## Finding a crystal with a set maximum zone-centre phonon frequency without LO shift among crystals of space group P4/mmm

Target: a maximum zone-centre phonon frequency without LO shift of 705 cm⁻¹, with a tolerance of 20 cm⁻¹. Candidates: 12 crystals of space group P4/mmm. Each is calculated in turn with SevenNet-0 in SevenNet.

For each candidate, the mean atomic mass is known in advance:

| candidate | mean atomic mass (u) |
|---|---|
| CaSc2HfO6 | 40.45 |
| Ga2FePt | 97.59 |
| BaSrCo2O6 | 43.88 |
| LuScAl2O6 | 36.99 |
| SrCaV2O6 | 32.56 |
| Sr6SeCN2 | 64.47 |
| LuTiAl2O6 | 37.28 |
| Zr2AuSbO6 | 59.72 |
| K2AlAuI6 | 106.35 |
| KYHf2O6 | 58.10 |
| Ca2CeWS6 | 59.65 |
| SrCaGe2O6 | 36.90 |

The choice is guided by earlier results for crystals of space group P4/mmm, where a higher mean atomic mass mostly went along with a lower maximum zone-centre phonon frequency without LO shift.

For LuTiAl2O6, the first crystal calculated, the maximum zone-centre phonon frequency without LO shift is 914 cm⁻¹.

The last value is too high. A higher mean atomic mass points to KYHf2O6, at 58.10 u, which gives 794 cm⁻¹.

The value is above the target. A higher mean atomic mass is therefore sought, and Zr2AuSbO6 (59.72 u) is calculated next, giving 701 cm⁻¹.

The value is within the tolerance, so the search ends with this crystal after three runs.